Search over biaxial strain in the (0001) plane for a target mean nearest-neighbour distance in HfMn6Sn6 (P6/mmm)

We look for the biaxial strain in the (0001) plane that gives HfMn6Sn6 (P6/mmm) a mean nearest-neighbour distance of 2.757 Å, to within 0.002 Å, using PET-OMat-S in UPET. The setup allows runs at -1.5, -0.75, 0, +0.75 and +1.5 % and at no other settings.

The run at 0 % gives 2.748 Å.

The current value is too low. Because stretching a crystal usually moves its atoms apart, the search continues with +0.75 % and gets 2.756 Å. The value is close enough to 2.757 Å, so the search closes after two runs.